We look for a crystal with a minimum direct gap of 0.6 eV, give or take 0.1 eV, among 12 crystals that contain indium. Each candidate is calculated in turn with LDA in SIESTA 5.4.2. All structures used here were first relaxed with r2SCAN.

For every candidate we already know the mean atomic mass, as listed below.

```
candidate	structure	mean atomic mass (u)
AlGaInP3	P6_3mc	51
Ga2In5P7	R3m	66
KInAg2F6	Fm-3m	48
ZnIn4CdO8	F-43m	55
KLi2InF6	Fm-3m	28
TaNbIn2O8	P2	53
ScInO3	R3m	42
InHO2	Pmn2_1	37
ScInO3	P6_3/mmc	42
GaIn4P5	Imm2	68
YSc3In4N8	P3m1	50
Sc3GaIn4N8	P3m1	48
```

In crystals that contain indium, as earlier results show, the minimum direct gap mostly decreases as the mean atomic mass becomes higher. This served as our guide in the search.

The search begins with ScInO3 (P6_3/mmc). Its minimum direct gap is 2.3 eV.

Since the value is too high, the next choice is ZnIn4CdO8, with a higher mean atomic mass of 55 u. Its result is 1.1 eV.

Too high, so we move to a higher mean atomic mass. The candidate Ga2In5P7 has 66 u and gives 0.5 eV.

This is within the tolerance of the target value, so this crystal is the one we wanted and no further candidates need to be checked.